We want the pressure at which Al7CoCu4 (Cmm2) has a lattice parameter b of 8.19 Å, to within 0.02 Å. To find it we run MACE-MPA-0 in MACE 0.3.16 at several settings. Calculations can be done at 0, 4, 8 and 16 GPa, and at no other setting.

At 0 GPa the result is 8.55 Å. The value so far is too high. Since pressure usually shortens the lattice parameters, the next setting to try is 8 GPa, which gives 8.35 Å.

A straight line through the last two runs reaches the target at about 14.4 GPa. The nearest setting we can use is 16 GPa, and it gives 8.20 Å. That is within the tolerance, so the search ends here.